### Finding the share of P replaced by Sb at which InP (zinc blende) has the required lattice parameter a

This section looks for the share of P replaced by Sb at which the lattice parameter a of InP (zinc blende) is 6.367 Å, within 0.030 Å. All runs use PBEsol in VASP. The accessible settings are limited to 0, 25, 50, 75 and 100 %, and no intermediate values can be run.

The search starts at 100 %, which gives 6.523 Å.

With the first run at the end of the available range and its result too high, all remaining candidates lie on one side. 75 % is tried next and gives 6.361 Å. This is within the tolerance of the target, and the search ends.